The aim is to find the strain along [001] under uniaxial stress at which TiNbAl2Co4 (Pmm2) has a transverse strain of 0.436 % within 0.080 %, using PET-OMat-S calculations in UPET 0.3.1. Runs are available only at -2, -1, +1 and +2 %.

At -2 %, the starting point, the result is 0.871 %. The result so far is too high. Since a crystal that is stretched in one direction usually shrinks across it, the next run uses +1 %, which gives -0.357 %.

A linear estimate from the last two runs puts the target near -0.9 %. The closest setting available is -1 %, and it yields 0.435 %. This meets the target of 0.436 % within the allowed deviation. No further runs are needed.